## Screening crystals that contain manganese for a target net spin moment per atom

Which of 15 crystals that contain manganese has a net spin moment per atom of 1.875 μB, within 0.080 μB? The candidates are calculated one by one with r2SCAN in VASP 6.6.1.

Values of the density of states near the Fermi level, known from earlier calculations, are tabulated below for all candidates.

\begin{tabular}{lrr}
\hline
candidate & structure & DOS within 0.2 eV of the Fermi level (states/eV per atom) \\
\hline
Ba2MnCu2Se2O2 & I4/mmm & 0.1 \\
MnFeSb & P-62m & 0.7 \\
MnCdTe2 & P-3m1 & 0.1 \\
MnCu2SnSe4 & I-42m & 0.0 \\
MnFe3Co2 & P-3m1 & 0.7 \\
MnPtSi & half-Heusler & 0.5 \\
MnRu & Imma & 0.7 \\
MnCoNi3Pd3 & P-4m2 & 0.7 \\
LaMnO3 & cubic perovskite & 0.1 \\
MnZn2 & P4/mmm & 0.5 \\
MnP & NiAs type & 0.6 \\
Mn4AlInB4 & Cmmm & 0.4 \\
MnAg2Sn & Heusler & 0.3 \\
Mn3Sn & Cu3Au type & 1.1 \\
MnAu3 & Cu3Au type & 0.4 \\
\hline
\end{tabular}

Among crystals that contain manganese, a higher density of states near the Fermi level has mostly gone with a larger net spin moment per atom in earlier results, and the search makes use of this. A first calculation for MnAu3 yields 1.177 μB. With the value too low, MnFeSb is chosen next for its higher density of states near the Fermi level of 0.7 states/eV per atom. Its result is 1.909 μB. This crystal is therefore the one sought, and the search ends.